# Searching crystals that contain tin for a target maximum zone-centre phonon frequency without LO shift

We search 10 crystals that contain tin for a maximum zone-centre phonon frequency without LO shift of 161 cm⁻¹ within 30 cm⁻¹, computing one candidate at a time with PBE in VASP. The following table shows, for each candidate, the mean nearest-neighbour distance that earlier calculations report.

```
candidate          mean nearest-neighbour distance (Å)
SrTi2SnO6 (Fm-3m)                                2.135
Ca2SnO4 (Pbam)                                   2.183
ZnSnO2 (P4/mmm)                                  2.364
HfSn3O8 (R-3)                                    2.106
Si9Sn (I-4)                                      2.391
Si3SnO8 (C2)                                     1.657
MgSnP2 (P3m1)                                    2.507
SiGe2Sn (I-42d)                                  2.503
Sc2SnPbO6 (R-3)                                  2.111
SrSnSe2 (R-3m)                                   3.097
```

Past results for crystals that contain tin guide the search. In these crystals a larger mean nearest-neighbour distance mostly means a lower maximum zone-centre phonon frequency without LO shift.

The search begins with Ca2SnO4. The calculation yields a maximum zone-centre phonon frequency without LO shift of 580 cm⁻¹. Too high, so you choose MgSnP2, whose mean nearest-neighbour distance is larger at 2.507 Å. The calculation gives 374 cm⁻¹. The result lies above the target. You move to a larger mean nearest-neighbour distance and pick SrSnSe2 (3.097 Å), which yields 143 cm⁻¹. The value is close enough to 161 cm⁻¹, so this crystal is the answer.